We calculate the volume per atom of 14 crystals that contain carbon one by one with MEAM in LAMMPS until one reaches 10.18 Å³ within 0.30 Å³. Each candidate comes with a known mean atomic mass, collected in the table below.

```
candidate      mean atomic mass (u)
Si7C (R3)                      26.1
Si5C3 (P3m1)                   22.1
Si5C3 (P-43m)                  22.1
Si7C (P-43m)                   26.1
Si11C (Cm)                     26.7
Si4C (C2/m)                    24.9
Si3C (Pmn2_1)                  24.1
SiC (P6_3mc)                   20.0
SiC (P3m1)                     20.0
Si7C (P-4m2)                   26.1
Si5C (Imm2)                    25.4
Si2C3 (I-4m2)                  18.4
Si2C (C2/m)                    22.7
SiC (Iba2)                     20.0
```

For crystals that contain carbon, earlier results link a higher mean atomic mass to a mostly larger volume per atom, and the search relies on this link.

We begin with Si11C, which gives 18.37 Å³.

We continue with SiC (P3m1), whose mean atomic mass is lower at 20.0 u, because the last result is too high. This yields 10.35 Å³.

This crystal is the one the search looks for, so it ends here.